A crystal among sheets that contain silicon with the target band gap

The question was which of these 14 sheets that contain silicon reaches a band gap of 2.30 eV, give or take 0.08 eV. I worked through them one by one with PBE+D3(BJ) in VASP. Here is the mean nearest-neighbour distance for each candidate, taken from earlier calculations:

| candidate | form | mean nearest-neighbour distance (Å) |
|---|---|---|
| V2MoSiO10 | 2 layers | 1.676 |
| SiSnCS | single layer | 2.011 |
| PtSiTeSe2S | 2 layers | 2.435 |
| Si3GeC2O4 | single layer | 1.731 |
| Cr2SiGeTe6 | single layer | 2.557 |
| SiPbN2 | 2 layers | 1.891 |
| ZnSiS3 | 3 layers | 2.305 |
| SiPbAs2 | single layer | 2.459 |
| ZnSiGe2Te2 | single layer | 2.505 |
| Hg6Si2O7 | single layer | 1.828 |
| SiPbCS | 2 layers | 2.033 |
| SiTe2 | turned 180°, Te over Te | 2.708 |
| BeSiCS | single layer | 1.891 |
| BeSiTeC | single layer | 2.019 |

Earlier results for sheets that contain silicon show that those with a larger mean nearest-neighbour distance mostly have a smaller band gap, so I used that to guide my choice.

The first crystal I calculated was SiPbAs2, which gave 0.21 eV.

As the last result was too low, the search moved to a smaller mean nearest-neighbour distance and took Si3GeC2O4 (1.731 Å), giving 2.25 eV.

So this is the crystal I was looking for, and I stopped after two runs.